# Search among antimony-doped crystals by change in volume per atom

Calculations with CHGNet 0.3.0+D3(BJ) in the chgnet package, done for one candidate at a time, are used to find which of 15 antimony-doped crystals has a change in volume per atom of 5.32 %, within 0.30 %.

Listed below is the distance to the site's neighbours for each candidate, as found in earlier calculations.

```
candidate	crystal structure	defect	mean distance to neighbours (Å)
SiSeS	P3m1	Sb-doped, cell of 27 atoms	2.5825
ZrHfSe2S2	P3m1	Sb-doped, cell of 24 atoms	2.9030
MgGeN2	R-3m	Sb-doped, cell of 28 atoms	2.3270
Cd3HgSeS3	P3m1	Sb-doped, cell of 32 atoms	2.6612
ZrSnSe2S2	P3m1	Sb-doped, cell of 24 atoms	2.6816
WMoSe3S	P3m1	Sb-doped, cell of 24 atoms	2.7043
Si3GeO8	Cmmm	Sb-doped, cell of 24 atoms	1.9609
Si4SnC5	R3m	Sb-doped, cell of 30 atoms	2.1050
ZrSe2	CdI2 type	Sb-doped, cell of 27 atoms	2.7403
SiGe2Sn3N8	C2/m	Sb-doped, cell of 28 atoms	2.1043
PtSn3S8	C2/m	Sb-doped, cell of 24 atoms	2.6555
GaIn3Se4	P3m1	Sb-doped, cell of 32 atoms	2.7897
HfZn2SnO6	R3	Sb-doped, cell of 40 atoms	2.0269
Hg3AsSe4I	P6_3mc	Sb-doped, cell of 36 atoms	2.7503
TiSiC2	P3m1	Sb-doped, cell of 48 atoms	2.0941
```

Guiding the choice is a trend seen in earlier results for antimony-doped crystals: a larger distance to the site's neighbours mostly goes with a smaller change in volume per atom. First comes Sb-doped SiSeS, whose change in volume per atom comes out as 2.98 %. With the value below the target, Sb-doped MgGeN2 is tried next for its smaller distance to the site's neighbours of 2.3270 Å. The result is 5.40 %. That is close enough to 5.32 %, so the search stops after two runs.